## Adjusting biaxial strain in the (001) plane to reach a target bulk modulus in GeO2 (rutile)

This search looks for the biaxial strain in the (001) plane that brings the bulk modulus of GeO2 (rutile) to 219 GPa within 2 GPa. All runs use PBEsol in Quantum ESPRESSO. For now, the runs are limited to the settings 0, +0.5, +1 and +1.5 %.

At 0 %, the first result is 229 GPa.

Starting from an end setting gave a result that is too high. The search therefore proceeds in the one direction left open, to +1 %, where the result is 209 GPa.

The linear estimate through the last two points is about +0.50 %. At +0.5 %, the nearest setting available, the result is 219 GPa.

Here the result falls within the tolerance around the target 219 GPa, and the search ends.